We look among 15 crystals that contain cobalt for one with a shear modulus of 57.8 GPa, within 5.0 GPa. The candidates are calculated one after the other with PET-OMat-S, using UPET. Previous calculations provide the volume per atom of each candidate, and the table below gathers them together.

<table>
<tr><th>candidate</th><th>structure</th><th>volume per atom (Å³)</th></tr>
<tr><td>Ti2Al3Co3</td><td>P-4m2</td><td>13.349</td></tr>
<tr><td>CoRu7</td><td>Pmmm</td><td>13.456</td></tr>
<tr><td>CoCuAgMo</td><td>F-43m</td><td>13.781</td></tr>
<tr><td>Co2CuAg</td><td>P2/m</td><td>12.923</td></tr>
<tr><td>CoAg</td><td>NiAs type</td><td>14.533</td></tr>
<tr><td>Fe4Co2SiGe</td><td>Pmn2_1</td><td>11.367</td></tr>
<tr><td>Al2Co5Pt</td><td>R-3m</td><td>12.110</td></tr>
<tr><td>CoNiPt2</td><td>P3m1</td><td>13.596</td></tr>
<tr><td>Al3In3Co2Cu2</td><td>Pm</td><td>16.480</td></tr>
<tr><td>Co2NiIr</td><td>P3m1</td><td>12.065</td></tr>
<tr><td>Al6CoNiRu</td><td>P-3m1</td><td>15.741</td></tr>
<tr><td>Co2NiMo2</td><td>I4/mmm</td><td>12.795</td></tr>
<tr><td>Fe3Co7</td><td>P3m1</td><td>10.780</td></tr>
<tr><td>Co9Rh</td><td>Amm2</td><td>11.217</td></tr>
<tr><td>TaCo2Ir</td><td>P4/mmm</td><td>13.131</td></tr>
</table>

Within crystals that contain cobalt, earlier calculations suggest that a larger volume per atom usually comes with a lower shear modulus. That tendency guides which candidate is tried next. The first candidate is Fe4Co2SiGe, whose shear modulus comes out as 91.6 GPa. Since the value exceeds the target, the next candidate should have a larger volume per atom. This is Co2NiMo2, at 12.795 Å³, which yields 60.1 GPa. This crystal meets the requirement, and the search is complete.